The task: find among 10 crystals that contain gold one whose density is 12.3 g/cm³, within 0.4 g/cm³. I worked through the candidates one at a time with BLYP+D3(BJ) in VASP.

Here is the mean atomic mass of each candidate, known in advance:

```
candidate     structure  mean atomic mass (u)
Hf3Au        Cu3Au type                   183
SrAuSi3            I4mm                    74
Ag3Au        Cu3Au type                   130
Au2Pb       cubic Laves                   200
In2Au      antifluorite                   142
CsAuBr3          I4/mmm                   114
Cu3Au        Cu3Au type                    97
CaAuSi            P-6m2                    88
AuW         zinc blende                   190
AuPdPt             P3m1                   166
```

To pick the next candidate, I leaned on a pattern seen in earlier results for crystals that contain gold: where the mean atomic mass is higher, the density is mostly higher as well. I began with CsAuBr3 and got 5.5 g/cm³. That is too low, so next comes a crystal with a higher mean atomic mass: AuW, with 190 u. It gives 13.0 g/cm³. Drawing a straight line through the last two results, I expect the target near a mean atomic mass of 183 u. The closest candidate left is Hf3Au, at 183 u, which gives 15.4 g/cm³. That step with Hf3Au took me further from the target, which shows that the mean atomic mass is not everything. The search goes on. Since the value is too high, I chose AuPdPt, with a mean atomic mass of 166 u, which is lower. The result is 17.3 g/cm³. The rule of thumb failed for AuPdPt, whose result moved away from the target. So the mean atomic mass is only part of the picture, and I continued. Since the value is too high, I chose Ag3Au, with a mean atomic mass of 130 u, which is lower. The result is 12.5 g/cm³. At 12.5 g/cm³, Ag3Au hits the target. I needed five runs to get there.